**Worked example: the biaxial strain in the (001) plane at which LaSe (rock salt) reaches a given volume per atom**

We wish to know the biaxial strain in the (001) plane at which the volume per atom of LaSe (rock salt) comes to 29.1 Å³, give or take 0.1 Å³. Calculations with PET-OMat-S, carried out in UPET 0.3.1, will settle the question. Only the settings 0, +0.5, +1 and +1.5 % can be computed. Intermediate values are not available.

Starting at +1 %, the result is 28.9 Å³.
Our value is too low at this stage. Since stretching a crystal usually gives it more volume, the next setting to try is +1.5 %, and it gives 29.2 Å³.
The run at +1.5 %, giving 29.2 Å³, satisfies the condition, and the search ends after two runs.
To hit 29.1 Å³ exactly, interpolation between the runs points to a setting of about +1.333 %.